The question addressed here is at which biaxial strain in the (0001) plane the mean nearest-neighbour distance of TiO2 (P3_121) comes to 1.812 Å within 0.001 Å. Calculations with PBEsol in VASP 6.6.1 provide the answer. Runs can be carried out at 0, +1.2, +2.4 and +3.6 %, and at no other setting.

Starting at +2.4 %, the calculation returns 1.814 Å. Physical reasoning fixes the next step. The present value is too high, and stretching a crystal usually moves its atoms apart, so the search continues with +1.2 %, giving 1.811 Å. With the result inside the tolerance, the search is complete after two runs. Between the calculated points, the exact target of 1.812 Å corresponds to roughly +1.60 %.